Results of the formation energy search over crystals that contain tungsten

Among 11 crystals that contain tungsten, I looked for one with a formation energy of -1.9047 eV/atom, within 0.0200 eV/atom, calculating one at a time with PBE+D3(BJ) in GPAW.

The mean atomic mass was already known for every candidate, as listed below.

| candidate | structure | mean atomic mass (u) |
|---|---|---|
| TiWMoS6 | Cm | 57.78 |
| NbW3Te2Se6 | Pm | 114.45 |
| W3SnSe5S3 | P3m1 | 96.77 |
| W2Sn2Se7S | Pm | 99.16 |
| HfWSe4 | P-6m2 | 113.04 |
| NbW3SeS7 | P3m1 | 78.98 |
| Ti2W2Se5S3 | Pm | 79.54 |
| WMoO4 | P-3m1 | 57.30 |
| WSeS | Pm | 98.29 |
| W2SeS3 | P-3m1 | 90.47 |
| TiWTeSe3 | P3m1 | 99.37 |

For crystals that contain tungsten, previous results suggest that the mean atomic mass and the formation energy mostly rise together. Candidates with a higher mean atomic mass should therefore have a higher formation energy, and I chose on that basis. First up was Ti2W2Se5S3, with a result of -0.8482 eV/atom. To bring the value down, I chose WMoO4, with a lower mean atomic mass of 57.30 u, and it gave -1.8957 eV/atom. That matches the target of -1.9047 eV/atom, so the search among the crystals ended here after two runs.